We want to find the biaxial strain in the (0001) plane at which LaYAlGaO6 (R3) has a minimum direct gap of 4.652 eV, with a tolerance of 0.080 eV. To do this, we run PBE calculations in SIESTA at several settings. Runs were not possible at arbitrary settings. We could use -3, -1.5, 0, +1.5 and +3 % and no others.

At 0 %, the starting point, the calculation yields 4.507 eV. That is lower than we want. One run alone does not show which way the setting should change, so a second run follows at +1.5 %, giving 4.105 eV. That moved us away from the target. We therefore go to the other side, to -1.5 %, and get 4.909 eV. No available setting gives a result within the tolerance. The neighbouring settings -1.5 % and 0 % bracket the target of 4.652 eV, yet both miss it. Of the two, 0 % comes closest, at 4.507 eV. Interpolating linearly between them, we would expect the target near -0.5 %.